Candidates from a set of 11 crystals of space group I4mm are calculated one at a time with PET-OMAD-S in UPET, until one shows a maximum zone-centre phonon frequency without LO shift of 213.9 cm⁻¹ within 20.0 cm⁻¹.

Earlier calculations provide the bulk modulus for every candidate, as the following table shows.

| candidate | bulk modulus (GPa) |
|---|---|
| Zr2VCN2 | 238 |
| SrMg2AlIn | 38 |
| ZrTiMoN3 | 246 |
| BaGa3Pt | 67 |
| Zr3Hf3WN7 | 261 |
| AlCu2Ag2 | 121 |
| SrMg2ZnIn | 37 |
| ZrIrSi3 | 159 |
| HfTi3Ge2 | 124 |
| HfTaWC3 | 295 |
| LaGa3Pt | 91 |

For crystals of space group I4mm, earlier results link a higher bulk modulus to a higher maximum zone-centre phonon frequency without LO shift in most cases, which directs the search.

We start with SrMg2AlIn, whose maximum zone-centre phonon frequency without LO shift comes out at 278.5 cm⁻¹.

The value exceeds the target, and we choose SrMg2ZnIn, whose bulk modulus is lower at 37 GPa. It gives 228.8 cm⁻¹.

This crystal is the one sought, and the search ends.